A search was made for the strain along [001] under uniaxial stress that brought the volume per atom of CeMg (CsCl type) to 26.502 Å³, within 0.004 Å³, using calculations with PBEsol in VASP 6.6.1. Runs were possible only at the following settings: 0, +0.8, +1.6 and +2.4 %.

The initial setting was 0 %, for which 26.472 Å³ was obtained. The current value was too low, and because stretching a crystal usually gives it more volume, the search turned to the side this implied. At +0.8 % the result was 26.502 Å³. As this was within the tolerance, the search stopped at that point.